Choosing the biaxial strain in the (10-10) plane that gives ZnCdTeSe (P3m1) its target density

We seek the biaxial strain in the (10-10) plane at which ZnCdTeSe (P3m1) has a density of 5.42 g/cm³ (tolerance 0.01 g/cm³). The density is calculated with PBE, using GPAW. Only -1.5, 0, +1.5 and +3 % may be used as settings for the runs.

Run 1 at +1.5 %: 5.33 g/cm³. So far the result is too low, and stretching a crystal usually lowers its density. This points to 0 %, where we obtain 5.42 g/cm³. This falls within the tolerance, which ends the search.